Which of 9 crystals that contain aluminium has a formation energy of −0.365 eV/atom, within 0.040 eV/atom? We answer this by calculating candidates one by one with PBEsol in VASP.

Earlier calculations provide the volume per atom of each candidate, and we list these values here.

| candidate | structure | volume per atom (Å³) |
|---|---|---|
| TiAlCu6 | Pmm2 | 12.2 |
| ZrTiAl6 | I4mm | 16.3 |
| AlCu2AgTe4 | I-42m | 26.9 |
| Al3NiCuIr | P4mm | 12.7 |
| Al3Ga2In3As6P2 | Pm | 24.0 |
| Al4SbAsP2 | Pm | 23.1 |
| TiTa2Al9 | Fmmm | 15.6 |
| Y2Sc4AlIn3N10 | C2 | 12.0 |
| Sc2Al2InN5 | Imm2 | 10.4 |

Earlier results help here. Among crystals that contain aluminium, those whose volume per atom is larger mostly have a formation energy that is higher, and this guides the choice.

A first calculation for Al3NiCuIr yields a formation energy of −0.621 eV/atom. The value lies below the target, so the next candidate should have a larger volume per atom. We choose ZrTiAl6 (16.3 Å³) and obtain −0.455 eV/atom. Being below the target, this points to a larger volume per atom, so we try Al4SbAsP2 at 23.1 Å³. It yields −0.365 eV/atom. The result agrees with −0.365 eV/atom within the tolerance, so this is the crystal that was sought.